Among 10 films with (100) faces, one is sought whose ionisation energy equals 6.0 eV within 0.1 eV. The candidates are calculated one after the other with rSCAN in GPAW 26.7.0. Before these calculations, the structures were relaxed with PBE.

The band gap of each candidate is known from earlier calculations and is listed below.

| candidate | crystal structure | film | band gap (eV) |
|---|---|---|---|
| AlGa2P3(100) | Cmc2_1 | 5.8 Å | 1.463 |
| GeO2(100) | Pbcn | 8.8 Å | 2.075 |
| LiAgF2(100) | Pmn2_1 | 6.3 Å | 2.157 |
| AlGa2As3(100) | Imm2 | 6.1 Å | 0.591 |
| BaHCl(100) | P4/nmm | 4.4 Å | 4.407 |
| GaIn2As2P(100) | I-4m2 | 8.4 Å | 1.183 |
| Si4Ge(100) | C2/m | 11.3 Å, H-capped | 1.355 |
| Te5Se(100) | P2 | 17.4 Å | 0.487 |
| Al2GaAs2P(100) | I-4m2 | 8.0 Å | 1.427 |
| Ga2O3(100) | C2/m | 6.1 Å | 2.592 |

Since earlier results for films with (100) faces show that a larger band gap mostly accompanies a higher ionisation energy, this relation serves as a guide in choosing among the candidates.

For GaIn2As2P(100), the first candidate, the calculation gives 5.3 eV.

To raise the result, the search moves to a larger band gap: GeO2(100), with 2.075 eV, gives 8.8 eV.

A straight line through the last two results puts the target at a band gap of about 1.361 eV. Of the crystals left, Si4Ge(100) comes nearest, with 1.355 eV. It gives 5.0 eV.

The last two results, joined by a straight line, point to a band gap of about 1.544 eV. The nearest candidate left is AlGa2P3(100) (1.463 eV), which gives 6.0 eV.

This crystal therefore satisfies the condition, and the search ends after four runs.